The aim is to find the pressure at which the density of CaCO3 (R-3c) comes to 2.86 g/cm³, within 0.01 g/cm³. Calculations with PBEsol in VASP are used for this. Runs can be carried out at the following settings only: 0, 2, 4 and 6 GPa.

At 0 GPa, the first calculation yields 2.72 g/cm³. As pressure raises the density, and the present result is too low, the setting 4 GPa lies on the appropriate side. Its run gives 2.86 g/cm³. This agrees with the target of 2.86 g/cm³ within the tolerance. The search stops.